### Matching a wanted shear modulus across crystals that contain aluminium

Using VASP with PBEsol, the workflow calculates the shear modulus of 10 crystals that contain aluminium one by one until it finds a value of 27.9 GPa, within 2.0 GPa.

Each candidate's volume per atom has been calculated before, and the table below summarizes these results.

| candidate | volume per atom (Å³) |
|---|---|
| Al2GaBAs4 (P-42m) | 20.313 |
| Al3BiSbAs (P3m1) | 27.925 |
| LaTiAlPbO6 (F-43m) | 11.376 |
| BaAlSi (P-6m2) | 26.869 |
| AlNiCu (Pmmm) | 13.946 |
| ScAlGa2N4 (P-42m) | 11.836 |
| AlGaIn2Sb4 (I-4) | 31.618 |
| CaAl2S4 (spinel) | 20.693 |
| ZnAlAu (half-Heusler) | 17.921 |
| Al2Ga2Sb3As (R3m) | 27.494 |

Since, among crystals that contain aluminium, the shear modulus has mostly been lower where the volume per atom is larger, the workflow takes this into account when choosing the next candidate. The search starts with AlGaIn2Sb4, and the calculation gives 25.1 GPa. Since the result lies below the target, a crystal with a smaller volume per atom is taken next: Al3BiSbAs, at 27.925 Å³, which gives 27.9 GPa. Since the result lies within the tolerance around the target of 27.9 GPa, this crystal is the one sought, and the search is complete.